The target is a mean nearest-neighbour distance of 2.4370 Å for MoSnS4 (Cm), within 0.0005 Å, and the variable to adjust is the biaxial strain in the (100) plane. Each run was a calculation with PBE+D3(BJ) in VASP. It should be said that runs could only be carried out at -4.5, -3, -1.5 and 0 %, and no intermediate settings were considered.

The first run, at 0 %, gives 2.4395 Å.

It is known that stretching a crystal usually moves its atoms apart. As the result up to this point was too high, this pointed towards -3 %, which gave 2.4347 Å.

The last two runs, joined by a straight line, point to about -1.6 %. At -1.5 %, the closest setting to that, the value is 2.4369 Å.

This is within the tolerance, so the search ended here.